### Finding the biaxial strain in the (010) plane that gives OsB2 (Pmmn) a wanted product of resistivity and mean free path

Calculations with PBEsol in the unnamed code are used to determine the biaxial strain in the (010) plane at which the product of resistivity and mean free path of OsB2 (Pmmn) comes to 14.66 ×10⁻¹⁶ Ω m², within a tolerance of 0.02 ×10⁻¹⁶ Ω m². Runs can be made at -1.2, 0, +1.2 and +2.4 %, but not at values in between or beyond these.

The first run, at 0 %, gives 15.09 ×10⁻¹⁶ Ω m².

This is too high, and a single run does not tell us which way to move, so a second run is made at +1.2 %. It gives 14.71 ×10⁻¹⁶ Ω m².

That step was in the right direction but too small, and a run further along at +2.4 % yields 14.67 ×10⁻¹⁶ Ω m².

With this result inside the tolerance, the search stops, having taken three runs in total.

The following table brings together all of these runs and keeps them in the order in which they were made.

```
strain (%),resistivity × mean free path (×10⁻¹⁶ Ω m²)
0,15.09
1.2,14.71
2.4,14.67
```